### Finding the biaxial strain in the (111) plane that gives VNiSi (half-Heusler) a chosen Fermi velocity

Using GPAW with PBEsol, runs at several values of the biaxial strain in the (111) plane are made until the Fermi velocity of VNiSi (half-Heusler) is within 0.007 ×10⁵ m/s of 1.450 ×10⁵ m/s. Runs are available only at the following settings: 0, +1.5, +3 and +4.5 %.

A first run at +4.5 % yields 1.311 ×10⁵ m/s. The search started at one end of the range of settings. That first value was too low, so the search has to head the other way. Trying +1.5 % gives 1.399 ×10⁵ m/s.

From a straight line through the two latest results, the target should be reached at roughly -0.2 %. At 0 %, the nearest setting available, the result is 1.449 ×10⁵ m/s. That is within the tolerance, so the search ends here.

For reference, here are all the runs described above, in the order they were carried out.

\begin{tabular}{lr}
\hline
strain (\%) & mean Fermi velocity (×10⁵ m/s) \\
\hline
4.5 & 1.311 \\
1.5 & 1.399 \\
0 & 1.449 \\
\hline
\end{tabular}